Among 12 crystals of three elements, which one has a mean nearest-neighbour distance of 2.0396 Å, to within 0.0300 Å? Each candidate is calculated in turn with MACE-MPA-0, using MACE 0.3.16. For every candidate, the mean atomic mass is already known and is given in the following table.

| candidate | mean atomic mass (u) |
|---|---|
| ZrHfB2 (P4/mmm) | 72.8 |
| CuBi2O4 (I4/mmm) | 77.9 |
| ZnHgS2 (Pmc2_1) | 82.5 |
| Zr3Ta5C8 (R-3m) | 79.7 |
| Fe5CuRh4 (P4/m) | 75.4 |
| SrGeSe3 (cubic perovskite) | 79.4 |
| MgSc2O4 (R3m) | 25.5 |
| BaHfS3 (cubic perovskite) | 82.4 |
| CoNiSi4 (R-3m) | 38.3 |
| RhIr3O8 (P2/m) | 67.3 |
| ZnGeN2 (P2_1/c) | 41.5 |
| GeSn3Pb4 (P-43m) | 157.2 |

In earlier results for crystals of three elements, crystals with a higher mean atomic mass have usually had a larger mean nearest-neighbour distance. The search makes use of this trend. Our first candidate, CoNiSi4, gives 2.3194 Å. The value lies above the target, and the next choice is therefore MgSc2O4, with a lower mean atomic mass of 25.5 u. Its result is 2.0370 Å. As this falls within the tolerance, the search ends with this crystal, after two runs in total.